# The biaxial strain in the (001) plane at which PdPtSe2S2 (P2_1/c) has the wanted effective hole mass

The question is which biaxial strain in the (001) plane gives PdPtSe2S2 (P2_1/c) an effective hole mass of 0.61 mₑ, to within 0.01 mₑ. I answered it with LDA calculations in GPAW 26.7.0. All structures had been relaxed with PBEsol before these runs. Runs are only available at -0.8, 0, +0.8 and +1.6 %.

I started at 0 % and got 0.64 mₑ. That is too high, and one run doesn't tell which way to go, so I tried +1.6 %: 0.71 mₑ.

A straight line through the last two runs reaches the target at about -0.69 %. The nearest available setting is -0.8 %, which gives 0.61 mₑ. That is within the tolerance, so the search stops here.